Problem: which of 13 crystals that contain molybdenum has a volume per atom of 16.509 Å³, within 0.300 Å³? I calculate the volume per atom with PBE in VASP, one candidate at a time.

Known in advance is the mean atomic mass of each candidate, as follows.

| candidate | mean atomic mass (u) |
|---|---|
| VMoN2 (Pmm2) | 43.7 |
| Nb2MoN3 (P-3m1) | 54.0 |
| FeMo3 (R-3m) | 85.9 |
| TiTaMo2 (C2/m) | 105.2 |
| Nb2WMo2 (Fmm2) | 112.3 |
| NiMo2B (I-4) | 65.4 |
| Mn5AlNi3Mo3 (P3m1) | 63.8 |
| Hf9Mn3MoP (P6_3/mmc) | 135.6 |
| W2MoGe6 (C222) | 99.9 |
| NiRu2Mo (P-6m2) | 89.2 |
| MnMoCS (P-6m2) | 48.7 |
| Cr3Mo3CN5 (P3m1) | 43.8 |
| W3MoN4 (P3m1) | 87.9 |

Among crystals that contain molybdenum, a higher mean atomic mass has mostly gone with a larger volume per atom in earlier results, and this guides my choice.

I start with NiRu2Mo, whose volume per atom comes out as 13.726 Å³. To bring the value up I need a higher mean atomic mass, so I calculate Nb2WMo2 (112.3 u) and find 16.702 Å³. That matches the target of 16.509 Å³ within the tolerance, so I stop here.